Using MEAM in LAMMPS, I looked for the biaxial strain in the (110) plane at which the mean nearest-neighbour distance of FePt (P4/mmm) equals 2.61 Å to within 0.01 Å. Only the following settings could be computed: -4.5, -3, -1.5 and 0 %.

I began with 0 %, which gives 2.65 Å. So far the value was too high. It is well established that stretching a crystal usually moves its atoms apart, so the next setting to try was -3 %, and it gave 2.57 Å. Fitting a straight line to the last two runs points to about -1.5 %. The nearest setting, -1.5 %, gives 2.61 Å. Since this is within the tolerance, there was no need for another run.